I looked for the biaxial strain in the (0001) plane at which Pb2TeS (R-3m) has a mean nearest-neighbour distance of 3.132 Å, allowing 0.002 Å either way, using PBE in CP2K 2026.2. Please keep in mind that the runs are restricted to -1.5, 0, +1.5 and +3 %.

The calculation at 0 %, the first of the series, gave 3.097 Å.
With the result too low, I relied on the fact that stretching a crystal usually moves its atoms apart. That points towards +3 %, which gave 3.131 Å.
With this result the target is met within the tolerance, after two runs.